Finding the biaxial strain in the (001) plane that gives MgHg3SeS3 (Pm) a chosen mean nearest-neighbour distance

We searched for the biaxial strain in the (001) plane that gave MgHg3SeS3 (Pm) a mean nearest-neighbour distance of 2.561 Å, within 0.002 Å. The calculations used SevenNet-0 in SevenNet. We could run the calculations at -2, -1, 0, +1 and +2 % and at no other settings.

The first run was at -1 %. It gave 2.552 Å.
The current value was too low. The next step followed from the fact that stretching a crystal usually moves its atoms apart. We chose +1 %. It gave 2.568 Å.
From the last two runs, a straight line gave about +0.1 %. We took 0 %, the closest available. It gave 2.560 Å.
That fell within the tolerance. No further run was needed.